At which share of Mg replaced by Zn does the volume per atom of MgO (Pm-3n) reach 15.07 Å³, within 0.02 Å³? Calculations with PBE in VASP answer this. We can run at 0, 16.7, 66.7, 83.3 and 100 % and at no other setting.

First result: 15.20 Å³, at 100 %. Since the first run was already at an end of the range and came out too high, all remaining settings lie on one side. 83.3 % is next and gives 15.13 Å³. From a straight line through the last two runs, the estimate is 69 %. The run at 66.7 %, nearest to it, gives 15.06 Å³. The result is within tolerance, which ends the search after three runs.